Finding the share of Hf replaced by Zr at which Hf4CN3 (Cmmm) reaches a target lattice parameter a

The question: at which share of Hf replaced by Zr does the lattice parameter a of Hf4CN3 (Cmmm) reach 6.463 Å, within 0.001 Å? We answer it with PET-OMat-S calculations in UPET 0.3.1. Only 0, 6.25, 12.5 and 25 % can be used as settings.

We start at 12.5 %. The result is 6.468 Å.

Too high. With one point the direction is unclear. A second run at 0 % gives 6.458 Å.

The linear estimate from the last two runs is about 6.2 %. We take 6.25 %, the closest available setting. The result is 6.463 Å.

The tolerance is met, and no further run is needed.

The table lists all runs described above, in the order they were made.

```
share replaced (%),a (Å)
12.5,6.468
0,6.458
6.25,6.463
```